Which of the crystals of space group P3m1 has the wanted maximum zone-centre phonon frequency without LO shift

Which of 10 crystals of space group P3m1 has a maximum zone-centre phonon frequency without LO shift of 716.2 cm⁻¹, within 20.0 cm⁻¹? The maximum zone-centre phonon frequency without LO shift is calculated for one candidate at a time with PBEsol in the unnamed plane-wave code.

The table lists the bulk modulus of every candidate, taken from earlier calculations.

| candidate | bulk modulus (GPa) |
|---|---|
| Ti2AlRu | 142 |
| Zn3HgSe2S2 | 66 |
| Si11Ge | 92 |
| HfWCN | 310 |
| ZrNb2WN4 | 328 |
| AlIn2Sb2As | 49 |
| Cu2AgIr | 195 |
| TaNbMoP3 | 216 |
| AlWMoC | 238 |
| InAuPd2Sn | 128 |

Within crystals of space group P3m1, earlier results link a higher bulk modulus to a higher maximum zone-centre phonon frequency without LO shift in most cases. This points the search to the next candidate. Starting with AlWMoC, we obtain a maximum zone-centre phonon frequency without LO shift of 672.8 cm⁻¹. The last value is too low. A higher bulk modulus points to HfWCN, at 310 GPa, which gives 720.2 cm⁻¹. That settles the search: this crystal is the one wanted.